Finding the pressure at which Nb (bcc) reaches a given Young's modulus

Consider Nb (bcc). Calculations with PET-OMAD-S in UPET are used to find the pressure at which its Young's modulus equals 67.58 GPa, to within 0.40 GPa. We are restricted to the settings 0, 1.5, 3 and 6 GPa, and no other runs can be performed.

A first calculation at 0 GPa yields 63.40 GPa.

The first run sat at the very edge of the available settings, and its value came out too low. That leaves only one direction in which to move, so the next run uses 1.5 GPa. The result is 65.32 GPa.

From a linear estimate through the last two runs, the target should lie near 3.3 GPa. The closest setting on offer is 3 GPa, which gives 67.45 GPa.

The result is within the tolerance of the target, so we stop here, having made three runs.